Which pressure gives CaMg2Sb2 (P-3m1) a lattice parameter c of 7.31 Å within 0.01 Å? Runs with PBEsol in GPAW answer this. The available settings are limited to 0, 1, 2 and 3 GPa.

Run 1 at 0 GPa: 7.45 Å.

The result is too high, and pressure usually shortens the lattice parameters. The search therefore continues with 1 GPa, giving 7.38 Å.

By a straight line through the last two runs, the target lies at about 2.0 GPa. Run at 2 GPa, the nearest available: 7.32 Å.

The search is complete after three runs, as this result lies within tolerance.